A crystal with a minimum direct gap of 1.25 eV, within 0.07 eV, was sought among 11 films that contain gallium. The minimum direct gap was calculated for one candidate after another with LDA in GPAW 26.7.0. The table below gives the mean nearest-neighbour distance for each candidate, as obtained in earlier calculations.

| candidate | crystal structure | film | mean nearest-neighbour distance (Å) |
|---|---|---|---|
| GaCuSe2(110) | I-42d | 3.9 Å | 2.32 |
| AlGaSbAs(11-20) | P3m1 | 8.3 Å | 2.46 |
| GaCu2BSe4(100) | I-4 | 10.7 Å | 2.15 |
| GaAlP2(100) | Pmn2_1 | 3.8 Å | 2.28 |
| Ga2Te3(010) | Cc | 14.2 Å | 2.56 |
| AlGa2In2As5(010) | Cm | 6.1 Å | 2.47 |
| AgGaS2(110) | I-42d | 5.9 Å | 2.28 |
| Ga2S3(100) | Imm2 | 12.6 Å | 2.23 |
| Ga3Sb2As(100) | I-4m2 | 8.4 Å | 2.52 |
| Al2GaAsP2(11-20) | P3m1 | 7.8 Å | 2.34 |
| Ga2O3(0001) | R-3c | 9.0 Å | 1.89 |

Earlier results for films that contain gallium show that those with a larger mean nearest-neighbour distance mostly have a smaller minimum direct gap, and this was used to guide the choice of candidates.

First, AlGa2In2As5(010) was calculated, with a result of 0.57 eV. To bring the result up, GaCuSe2(110) was taken next, as its mean nearest-neighbour distance of 2.32 Å is smaller. It gave 1.85 eV. From a straight line through the last two results, a mean nearest-neighbour distance of about 2.39 Å would be needed. Al2GaAsP2(11-20), with 2.34 Å, is the closest of those left and gave 1.40 eV. To bring the result down, AlGaSbAs(11-20) was taken next, as its mean nearest-neighbour distance of 2.46 Å is larger. It gave 1.38 eV. The search has been stopped without a match. From the results so far and the rule that guided the search, the wanted crystal should have a mean nearest-neighbour distance between 2.46 Å and 2.47 Å, but none of the untried candidates falls in that range. The closest result was that of AlGaSbAs(11-20), with 1.38 eV.